The question here is at which strain along [001] under uniaxial stress the transverse strain of GeSiC2 (P-4m2) reaches 0.14 %, within 0.03 %. We answer it with vdW-DF-cx calculations in VASP. The available settings are limited to -1, -0.5, +0.5 and +1 %.

The first run, at +0.5 %, gives -0.13 %.

Our current value is too low, and a crystal that is stretched in one direction usually shrinks across it. The search therefore moves to -0.5 %, which gives 0.13 %.

This lies within the tolerance around the target of 0.14 %, and the search stops after two runs.